Calculations with revPBE in Quantum ESPRESSO serve to locate the strain along [100] under uniaxial stress at which AlGaO3 (P2_1) reaches a minimum direct gap of 3.534 eV, within 0.004 eV. The crystal structures had been relaxed with PBEsol before these calculations. Runs are possible at -0.75, 0, +0.75 and +1.5 % only, so the answer has to be one of these settings.

At 0 %, the first run yields 3.563 eV.

Since the value is above the target and a single run gives no direction, a second run follows at +1.5 %, giving 3.507 eV.

A straight line through the last two runs reaches the target at about +0.78 %. The nearest available setting is +0.75 %, which gives 3.536 eV.

With this value inside the tolerance, the search stops after three runs.